## Crystals that contain oxygen: search by band gap

The goal is to find, among 12 crystals that contain oxygen, one with a band gap of 5.0 eV ± 0.2 eV. Each candidate is calculated with PBEsol+D3(BJ) in GPAW.

The mean atomic mass of each candidate is already known:

| candidate | mean atomic mass (u) |
|---|---|
| MgSnO2 (I4mm) | 44 |
| Na5Li3O4 (P-43m) | 17 |
| SrAgO2 (P4/mmm) | 57 |
| Li2ZnGeO4 (C2/m) | 27 |
| LaLuO3 (cubic perovskite) | 72 |
| ZnO (rock salt) | 41 |
| KGaSO (Pmm2) | 39 |
| BeO (rock salt) | 13 |
| GaCuO2 (R-3m) | 41 |
| Ba2NaBrO6 (Fm-3m) | 47 |
| SrLiO2 (P4/mmm) | 32 |
| SiO2 (Fd-3m) | 20 |

The choice of candidate follows a trend seen in earlier results for crystals that contain oxygen: a higher mean atomic mass mostly comes with a smaller band gap.

For BeO, the first candidate, the calculated band gap is 8.3 eV.

Since the value is too high, we choose SrLiO2, whose mean atomic mass is higher at 32 u. The result is 0.0 eV.

A straight line through the two latest results suggests a mean atomic mass of about 21 u. The next run is for SiO2, at 20 u, and gives 5.5 eV.

Above the target, so the search turns to a higher mean atomic mass. Li2ZnGeO4, at 27 u, yields 2.7 eV.

The search ends here without a match. The results so far and the search rule put the wanted crystal at a mean atomic mass between 20 u and 27 u, but none of the untried candidates falls in that range. The closest result was that of SiO2, at 5.5 eV.